**Finding a crystal with a target shear modulus among crystals of space group Cm**

Among 11 crystals of space group Cm, which has a shear modulus of 60.7 GPa, within 2.0 GPa? To find out, we calculated the shear modulus of one candidate at a time with MACE-MPA-0 in MACE.

For each candidate, the mean nearest-neighbour distance is already known from earlier calculations, as listed below.

```
candidate	mean nearest-neighbour distance (Å)
CaMg3Se4	2.625
TiNb2MoC2	2.143
Li2TaNbO6	1.925
AlGaIn2AsP3	2.458
NbSn3Se2S6	2.562
ScBSb2	2.356
ZnPb2Se2S	2.570
Ge7Sn5	2.592
Ga3BiSbP	2.499
FeNiB	2.118
Mg3CuO4	2.030
```

In earlier results for crystals of space group Cm, the mean nearest-neighbour distance and the shear modulus mostly move in opposite directions, so that a larger mean nearest-neighbour distance goes with a lower shear modulus. We use this to pick candidates.

The first candidate is FeNiB, whose shear modulus comes out as 113.5 GPa. This is too high, so the next candidate should have a larger mean nearest-neighbour distance. We chose NbSn3Se2S6, with a mean nearest-neighbour distance of 2.562 Å, which gives 20.0 GPa. The linear estimate based on the last two results is a mean nearest-neighbour distance of about 2.369 Å. We therefore calculated ScBSb2, whose mean nearest-neighbour distance of 2.356 Å is the closest among those left, and obtained 21.5 GPa. This is below the target, so we turned to TiNb2MoC2, whose mean nearest-neighbour distance of 2.143 Å is smaller. Its result is 62.1 GPa. The search is complete: this is the crystal being looked for.